A target minimum direct gap among crystals that contain lithium

The aim is to find, among 14 crystals that contain lithium, a crystal whose minimum direct gap is 5.20 eV within 0.30 eV. We calculate one candidate after another, using GLLB-SC in GPAW. All structures used here had first been relaxed with PBEsol. Each candidate comes with a known mean atomic mass, as listed below.

```json
[
  {"candidate": "SrLi2SiO4", "structure": "P3_121", "mean atomic mass (u)": 24.20},
  {"candidate": "LiHS", "structure": "Pmc2_1", "mean atomic mass (u)": 13.34},
  {"candidate": "Li2ZrN2", "structure": "P-3m1", "mean atomic mass (u)": 26.62},
  {"candidate": "LiBO2", "structure": "P2_1/c", "mean atomic mass (u)": 12.44},
  {"candidate": "Li2Te", "structure": "antifluorite", "mean atomic mass (u)": 47.16},
  {"candidate": "LiSiNO", "structure": "Pca2_1", "mean atomic mass (u)": 16.26},
  {"candidate": "Li4PCl", "structure": "R-3m", "mean atomic mass (u)": 15.70},
  {"candidate": "LiYSe2", "structure": "R-3m", "mean atomic mass (u)": 63.45},
  {"candidate": "Sr2Li2TeC", "structure": "Pmn2_1", "mean atomic mass (u)": 54.79},
  {"candidate": "KLiS", "structure": "P4/nmm", "mean atomic mass (u)": 26.03},
  {"candidate": "Li3Bi", "structure": "Fm-3m", "mean atomic mass (u)": 57.45},
  {"candidate": "NaLi2AgH8N4", "structure": "C2", "mean atomic mass (u)": 13.05},
  {"candidate": "LiNb2AgO6", "structure": "R32", "mean atomic mass (u)": 39.66},
  {"candidate": "LiCoSe2", "structure": "R-3m", "mean atomic mass (u)": 55.95}
]
```

To choose the next candidate, we rely on a trend seen in earlier results for crystals that contain lithium: a higher mean atomic mass mostly comes with a smaller minimum direct gap.

LiCoSe2 goes first, with a minimum direct gap of 1.26 eV.

To bring the result up, we choose Li2ZrN2, whose mean atomic mass is lower at 26.62 u. The calculation gives 4.07 eV.

Going by a linear estimate through the last two results, the target lies at a mean atomic mass near 14.83 u. Among the remaining crystals, Li4PCl is closest with 15.70 u, and it gives 2.89 eV.

The result for Li4PCl moved away from the target, against the rule of thumb, so the mean atomic mass is not all that counts. We carry on with the search. To bring the result up, we choose NaLi2AgH8N4, whose mean atomic mass is lower at 13.05 u. The calculation gives 5.00 eV.

NaLi2AgH8N4 meets the target with 5.00 eV, after four runs.